This brief seeks the strain along [110] under uniaxial stress that brings the effective electron mass of Zr3SiO8 (P-43m) to 2.60 mₑ within 0.01 mₑ, using PBEsol in VASP 6.6.1. Only the following settings can be calculated: 0, +1.2, +2.4 and +3.6 %.

Starting at 0 % gives 2.84 mₑ. Too high at the first, end-of-range setting. That leaves settings on one side only. The next, +1.2 %, gives 2.71 mₑ.

A straight line through the last two runs reaches the target at about +2.2 %. The nearest available setting is +2.4 %, which gives 2.60 mₑ. That meets the target of 2.60 mₑ within the tolerance, and the search stops after three runs.